### Which of the crystals that contain indium reaches the wanted minimum direct gap

This section describes a search among 14 crystals that contain indium for a minimum direct gap of 1.6 eV, within a tolerance of 0.1 eV. Each candidate was calculated in turn with G0W0@PBEsol as implemented in VASP. Before these calculations, the structures were relaxed with a different method, PBE. The mean atomic mass of every candidate is known in advance and is listed below.

```
candidate         mean atomic mass (u)
Y3Sc2InN6 (P3m1)                    46
ScInN2 (P4/nmm)                     47
GaInP2 (P-4m2)                      62
InAlN2 (P3m1)                       42
Al2InSb3 (Imm2)                     89
GaInN2 (P-4m2)                      53
InF3 (ReO3 type)                    43
AlInSbP (Pmm2)                      74
Sc3InN4 (P-43m)                     38
InAlN2 (P-4m2)                      42
InBN2 (P3m1)                        38
InAlN2 (R3m)                        42
Al3InN4 (P-6m2)                     31
Al3InSb4 (Pmm2)                     85
```

In earlier results for crystals that contain indium, the mean atomic mass and the minimum direct gap mostly move in opposite directions, so that a higher mean atomic mass goes with a smaller minimum direct gap. We use this to pick candidates.

A first calculation for InAlN2 (P-4m2) gives 1.9 eV. Too high a value calls for a higher mean atomic mass. The next candidate is Y3Sc2InN6, at 46 u, and it gives 1.8 eV. Fitting a straight line to the last two results gives a mean atomic mass of about 54 u for the target. The next candidate is GaInN2 (53 u), the nearest one remaining, which gives 0.8 eV. The linear estimate based on the last two results is a mean atomic mass of about 47 u. We therefore calculated ScInN2, whose mean atomic mass of 47 u is the closest among those left, and obtained 1.6 eV. This crystal therefore meets the requirement, and no further candidates need to be calculated.